We sought the pressure at which the change in volume per atom of GaN (wurtzite) reaches -4.93 % to within 0.20 %, using SevenNet-0 calculations in SevenNet. Runs are available at 2.5, 5, 7.5 and 10 GPa and at no other settings.

The search started at 7.5 GPa, where the value obtained was -3.79 %. With the value too high and only one run available, the direction was uncertain, so a second calculation was carried out at 2.5 GPa. It gave -1.34 %.

A linear estimate based on the last two runs places the target near 9.8 GPa. We therefore calculated at 10 GPa, the closest available setting, and obtained -4.91 %. With this value inside the tolerance, the search was concluded.